### Finding the strain along [001] under uniaxial stress that gives NaLaHf2O6 (I-42m) the density we want

We want the strain along [001] under uniaxial stress at which the density of NaLaHf2O6 (I-42m) reaches 7.778 g/cm³, within 0.005 g/cm³, and we find it with PBEsol calculations in VASP 6.6.1. Here the calculations cover -1, 0, +1 and +2 % and no other settings.

We start at 0 % and get 7.815 g/cm³.

Right now we are too high. Here the physics helps: stretching a crystal usually lowers its density. That points us to +1 %, which gives 7.779 g/cm³.

This one lands close enough to 7.778 g/cm³, inside the tolerance, and the search ends.